Runs with PBE+D3 in SIESTA were made to find the number of layers at which MgBr2 (CdI2 type) had a band gap of 4.76 eV, within 0.02 eV. Runs were possible only at the following settings: 1, 2, 3 and 4 layers.

The first run, at 1 layer, gave 5.13 eV. A value that was too high came from the first run, which had used the setting at the end of the range. The search therefore continued with 3 layers on the only side left, and this run gave 4.77 eV. The tolerance was met at this point, and the search ended.